## Finding the thickness of a film with (100) faces that gives SiO2 (rutile) a target band gap

At which thickness of a film with (100) faces does the band gap of SiO2 (rutile) reach 4.466 eV, within 0.006 eV? I answer this with PBE calculations in GPAW with local orbitals. Only the settings 4.2, 8.5, 12.7 and 16.9 Å can be calculated here.

I start at 16.9 Å, which gives 4.448 eV. The first run uses the setting at one end of the range and gives a value that is too low. Only settings on one side remain, so 12.7 Å comes next. It gives 4.452 eV. The last step went the right way but not far enough, so I go on to 4.2 Å. It gives 4.605 eV. The target lies between the results at 4.2 Å and 12.7 Å, so I try 8.5 Å, which lies between them. It gives 4.467 eV. With this, the search is done. The result is within the tolerance, and it took four runs.